Using revPBE+D3(BJ) in CP2K 2026.2, I searched for the biaxial strain in the (0001) plane at which Ag (hcp) has a Fermi velocity of 13.32 ×10⁵ m/s, with a tolerance of 0.02 ×10⁵ m/s. The calculations were limited to the settings -3, -2, -1 and 0 %. Any answer therefore refers to one of these values rather than to a point in between.

At 0 %, the first calculation gives 13.21 ×10⁵ m/s.

The first run used the setting at one end of the available range, and the value it gave was too low. This meant that only the settings on one side of it were left to try, so the next run used −1 %, which gave 13.32 ×10⁵ m/s. This is within the tolerance, so the search ended here.